Search among 8 crystals with the zinc-blende structure for a Young's modulus of 75 GPa, within 4 GPa. Each candidate is calculated separately with AM05, using VASP 6.6.1.

Earlier calculations give the volume per atom for each candidate, as listed below.

| candidate | volume per atom (Å³) |
|---|---|
| CuSe | 19.8 |
| SnC | 15.9 |
| CdTe | 34.7 |
| InN | 15.5 |
| SiGe | 21.5 |
| HgSe | 29.3 |
| ZnSe | 22.6 |
| CdSe | 28.5 |

For crystals with the zinc-blende structure, earlier results indicate that the Young's modulus is mostly lower where the volume per atom is larger. The choice of candidates follows this trend. We start with CdTe. The result is 39 GPa. The last result is too low, so the next candidate has a smaller volume per atom: HgSe, with 29.3 Å³. It gives 42 GPa. The value is below the target. The next candidate, CdSe, has a smaller volume per atom of 28.5 Å³ and yields 44 GPa. Too low, so a smaller volume per atom is chosen: ZnSe, at 22.6 Å³. Result: 76 GPa. This is the crystal that was looked for. The search took four runs.